For LiAg2H6 (P321), the biaxial strain in the (10-10) plane that gives a volume per atom of 8.53 Å³, within 0.03 Å³, is sought here with PBEsol in VASP 6.6.1. The accessible settings are limited to -3, -1.5, 0, +1.5 and +3 %, and no intermediate values can be run.

The search starts at 0 %, which gives 8.89 Å³.

Because stretching a crystal usually gives it more volume, a value that is too high indicates which side to search next. The choice is −3 %, giving 8.55 Å³.

Here the result falls within the tolerance, which concludes the search.